## Effect of strain along [100] under uniaxial stress on the density of ZrTi3Si4 (Pm)

The question is which strain along [100] under uniaxial stress brings the density of ZrTi3Si4 (Pm) to 4.758 g/cm³, within 0.004 g/cm³. It is answered with PBEsol in the unnamed plane-wave code. The data set covers -3.6, -2.4, -1.2 and 0 % and no other settings.

At 0 %, the first run gives 4.725 g/cm³. The value so far is too low. Since stretching a crystal usually lowers its density, the next run uses −2.4 %. It gives 4.785 g/cm³. A straight line through the last two runs reaches the target at about −1.3 %. The nearest available setting is −1.2 %. It gives 4.756 g/cm³. This matches the target of 4.758 g/cm³ within the tolerance. The search stops after three runs.